**Finding a crystal with a chosen minimum direct gap among crystals that contain germanium**

The aim is to find which of 11 crystals that contain germanium has a minimum direct gap of 1.28 eV to within 0.20 eV. Candidates are taken one at a time and calculated with B3LYP in VASP. All structures used here were first relaxed with PBEsol.

For every candidate we already know the mean atomic mass, as listed below.

```
candidate   structure  mean atomic mass (u)
La2MgGeO6      P4/mmm                  47.1
HfGeO4           Pmmn                  52.5
MgGeN2           P3m1                  31.2
Hf2SiGeO8       I-4m2                  48.8
GeSnTeSe          R3m                  99.5
SiGe3            P3m1                  61.5
SiGeO4           P2_1                  27.5
Ti4GeSnO12         C2                  31.9
SiGeN2O            Cc                  28.9
Si4GeSnO12         C2                  27.5
SiGeO4           Cmmm                  27.5
```

In crystals that contain germanium, as earlier results show, the minimum direct gap mostly decreases as the mean atomic mass becomes higher. This served as our guide in the search.

First we calculate SiGeO4 (P2_1) and obtain 6.08 eV. Too high, so we move to a higher mean atomic mass. The candidate SiGe3 has 61.5 u and gives 1.24 eV. That matches the target of 1.28 eV, and the search stops after two runs.